# Target Debye temperature: a search across crystals that contain cadmium

Which of 12 crystals that contain cadmium has a Debye temperature of 189.4 K, within 9.0 K? To answer this, I calculated the Debye temperature of one candidate after another with PBEsol in the unnamed plane-wave code. From earlier calculations, I have the following values of volume per atom for the candidates.

| candidate | volume per atom (Å³) |
|---|---|
| Mg2Zn3CdO6 (R3) | 12.44 |
| Cd6Se5S (P31m) | 27.53 |
| In2CdS4 (spinel) | 22.81 |
| Mg2ZnCd3Te6 (P31m) | 32.82 |
| Cd2AsP3 (C2) | 22.32 |
| Mg2ZnCdO4 (P3m1) | 12.85 |
| CdAg2GeTe4 (I-42m) | 31.22 |
| ZnCd4Te3Se2 (R3m) | 30.41 |
| Cd5HgSeS5 (P31m) | 25.35 |
| Mg2ZnCd2S5 (Imm2) | 22.66 |
| HfCdN2 (P3m1) | 13.42 |
| LiCd3 (Cu3Au type) | 19.31 |

To choose among the candidates, I relied on earlier results for crystals that contain cadmium: in these, the Debye temperature is mostly lower where the volume per atom is larger.

1. For the first candidate, Mg2ZnCdO4, the calculation gives 388.0 K.
2. Since the result exceeds the target, the next candidate has a larger volume per atom. I took ZnCd4Te3Se2 (30.41 Å³) and obtained 178.0 K.
3. To raise the result, I turned to Cd6Se5S, which has a smaller volume per atom of 27.53 Å³. Its result is 184.9 K.

With this result, the crystal meets the target value 189.4 K, and no further candidates were needed.